This search looks for the biaxial strain in the (001) plane at which the effective electron mass of Sc3InN4 (C2/m) equals 0.536 mₑ, with a tolerance of 0.004 mₑ. The calculations are done with PBE in CP2K 2026.2. Calculations are available only at 0, +0.75, +1.5 and +2.25 %.

At +2.25 %, the starting point, the result is 0.566 mₑ. A value too high at the extreme setting leaves settings on one side only. Of these, +0.75 % comes next. Its result is 0.508 mₑ. The last two runs, joined by a straight line, meet the target near +1.47 %. Of the available settings, +1.5 % is closest. It gives 0.535 mₑ. The target was 0.536 mₑ. This result is within the tolerance, so no further run is needed.

The table gives every run in order of execution.

```
strain (%)  electron mass (mₑ)
2.25                     0.566
0.75                     0.508
1.5                      0.535
```